## Screening crystals that contain sulfur for a required elastic constant C12

Using PBE+D3(BJ) in the unnamed code, we calculate the elastic constant C12 of 15 crystals that contain sulfur one by one until we find a value within 1.00 GPa of 37.84 GPa. The volumes per atom of the candidates, known from earlier calculations, are as follows:

```
candidate,structure,volume per atom (Å³)
Bi3SbS6,R-3m,25.04
Ge3SeS5,P3m1,19.86
MoSeS,P-3m1,18.50
BiSbSeS2,R3m,25.39
Al2SeS,P-6m2,22.98
Sn2SeS3,P3m1,23.30
WTeS,P-6m2,20.55
GaIn3Se3S,P3m1,27.31
GaInS2,P-6m2,23.89
ZrPtSe2S2,P-3m1,20.99
LiTi3S6,P-3m1,16.83
Bi2Te2S,R-3m,30.64
WMoS4,P-6m2,17.37
NbSnS4,P-3m1,20.39
VSeS,P3m1,17.39
```

Earlier results for crystals that contain sulfur show that those with a larger volume per atom mostly have a lower elastic constant C12. We use this to guide the choice of the next candidate.

We start with WMoS4. It gives 54.07 GPa.

Too high. We move to a crystal with a larger volume per atom, namely Al2SeS (22.98 Å³), which gives 26.97 GPa.

A straight line through the last two results suggests a volume per atom near 20.73 Å³. WTeS, at 20.55 Å³, is the nearest remaining candidate and yields 51.48 GPa.

According to a straight line through the two most recent results, the target corresponds to a volume per atom of about 21.90 Å³. The candidate closest to this value is ZrPtSe2S2, with 20.99 Å³, and it produces 37.21 GPa.

This is close enough to the target, and the search among the candidates ends here after four runs.